### Locating the pressure at which Cs2O (R-3m) attains a prescribed minimum direct gap

This section follows a search for the pressure that gives Cs2O (R-3m) a minimum direct gap of 1.482 eV, within 0.030 eV, the minimum direct gap being calculated with PBE in ABINIT. The geometries on which these values rest were obtained earlier by relaxation with r2SCAN. It should be kept in mind that the available settings are restricted to 0, 0.5, 1 and 1.5 GPa, and no calculation can be performed between or beyond them.

The first run, at 0.5 GPa, gives 1.732 eV.

The value so far lies above the target, but one run alone does not reveal the direction in which to move, so a second is made at 0 GPa, giving 1.496 eV. The value is within the tolerance, so the search stops at this point.